Screening crystals that contain scandium by band gap

The question is which of 9 crystals that contain scandium has a band gap of 2.3 eV, within 0.1 eV. The band gap is calculated for one candidate at a time with LDA in GPAW. Earlier calculations already give the formation energy for every candidate. These values are collected in the following table.

```json
[
  {"candidate": "ScAl3 (Cu3Au type)", "formation energy (eV/atom)": -0.505},
  {"candidate": "LiScO2 (P4_12_12)", "formation energy (eV/atom)": -3.130},
  {"candidate": "ScIn3O6 (R3)", "formation energy (eV/atom)": -2.376},
  {"candidate": "ScSe (rock salt)", "formation energy (eV/atom)": -1.746},
  {"candidate": "Sc5GaN6 (P-6m2)", "formation energy (eV/atom)": -1.857},
  {"candidate": "Sc2CS (R3m)", "formation energy (eV/atom)": -0.907},
  {"candidate": "ScAlN2 (P4/mmm)", "formation energy (eV/atom)": -1.776},
  {"candidate": "ScTaGe2O6 (Fm-3m)", "formation energy (eV/atom)": -2.296},
  {"candidate": "Sc2GeTe2Se2 (Imm2)", "formation energy (eV/atom)": -1.004}
]
```

The choice is guided by earlier results for crystals that contain scandium. In these, crystals with a higher formation energy mostly have a smaller band gap.

I start with ScAl3, which gives 0.0 eV.

That is too low, so the next candidate should have a lower formation energy: Sc5GaN6, with −1.857 eV/atom. It gives 0.9 eV.

Too low, so I pick ScIn3O6, whose formation energy is lower at −2.376 eV/atom. Its result is 2.3 eV.

The search is complete after three runs, since this crystal is the one that was looked for.